This section determines the biaxial strain in the (10-10) plane at which AlGaO3 (R3c) attains a band gap of 3.779 eV, with a tolerance of 0.020 eV. All runs use PBE in CP2K 2026.2. A separate relaxation with PBEsol supplied the crystal structures. The settings open to calculation are -1.5, -0.75, 0, +0.75 and +1.5 %.

The first run, at +1.5 %, gives 3.664 eV. The opening run sat at one end of the range of settings. Its value is too low. This leaves only the settings on one side. The search continues with +0.75 %, which yields 3.788 eV. This lies within the tolerance. The search ends here. An interpolation between the runs places the exact value of 3.779 eV near +0.804 %.